Search for the number of layers that sets the electron affinity of GeC (P6_3/mmc)

At what number of layers does the electron affinity of GeC (P6_3/mmc) reach 3.893 eV, within 0.090 eV? Calculations with HSE06 in VASP are used to answer this. The structures used here had been relaxed with rev-vdW-DF2 in a previous step. The available settings are limited to 1, 2, 3 and 5 layers.

The first run, at 1 layer, gives 2.387 eV. The first run sat at the limit of the available settings and fell short of the target. The next run, with 3 layers, gives 3.896 eV. With this result inside the tolerance, the search is complete after two runs.